Question: at which biaxial strain in the (0001) plane does the volume per atom of LaLuSO2 (P3m1) reach 22.043 Å³, within 0.020 Å³? Calculations with PBE in VASP 6.6.1 are used to find out. We can set up runs at -1.5, -0.75, 0, +0.75 and +1.5 % and at no other setting.

First run at +1.5 %: 22.165 Å³. So far the value is too high. Known from physics: stretching a crystal usually gives it more volume. Next run uses +0.75 % and gives 22.052 Å³. This meets the target of 22.043 Å³. Search ends.